**A wanted in-plane stress for Zr2WMoN4 (Cm) by adjusting the biaxial strain in the (001) plane**

Sought: the biaxial strain in the (001) plane that brings the in-plane stress of Zr2WMoN4 (Cm) to 5.889 GPa, within 0.600 GPa. Each run uses r2SCAN in VASP 6.6.1. The available settings are -1, -0.5, +0.5 and +1 %. No other setting can be run.

At -1 %, the first calculation gives -6.683 GPa. It is known that more stretching needs more tensile stress. Because the current value is too low, the next run used -0.5 % and obtained -3.295 GPa.

By a straight line through the last two runs, the target lies at about +0.86 %. Taking the nearest setting, +1 %, the result is 6.127 GPa. This is within the tolerance. The search is complete after three runs.

Each run mentioned above appears in the table below, listed in the order it was made.

```
strain (%),in-plane stress (GPa)
-1,-6.683
-0.5,-3.295
1,6.127
```